The task is to find, among 13 crystals that contain oxygen, a crystal whose effective electron mass is 0.48 mₑ to within 0.01 mₑ. I run vdW-DF-C09 calculations in SIESTA 5.4.2 for one candidate after another.

For each candidate, the minimum direct gap is known from earlier calculations and is given here.

\begin{tabular}{lrr}
\hline
candidate & structure & minimum direct gap (eV) \\
\hline
LiSbSeO & R3m & 2.0 \\
CuBiO2 & Immm & 0.5 \\
SrZrSnPbO6 & P4/mmm & 1.9 \\
LiInO2 & P6\_3/mmc & 1.8 \\
Sr2TiSnO6 & Fm-3m & 3.2 \\
LiSiNO & Pca2\_1 & 5.6 \\
WMoO6 & Amm2 & 1.1 \\
Ba2SrTi3O9 & Cm & 2.2 \\
Li2TaSbO6 & R-3 & 2.9 \\
Si2CO6 & C2 & 6.3 \\
BaSrZrTiO6 & Pmm2 & 2.5 \\
MgSc2SiO6 & P-6m2 & 1.9 \\
NaCNO & R3m & 4.6 \\
\hline
\end{tabular}

Earlier results on crystals that contain oxygen link a larger minimum direct gap to a larger effective electron mass in most cases, and I rely on that when picking candidates.

I begin the search with SrZrSnPbO6 and obtain an effective electron mass of 0.39 mₑ. To bring the value up, I go to a crystal with a larger minimum direct gap: Sr2TiSnO6 (3.2 eV). It gives 0.46 mₑ. The value falls short of the target, so I move to LiSiNO, whose minimum direct gap of 5.6 eV is larger. The calculation gives 0.48 mₑ. That matches the target of 0.48 mₑ, and I stop after three runs.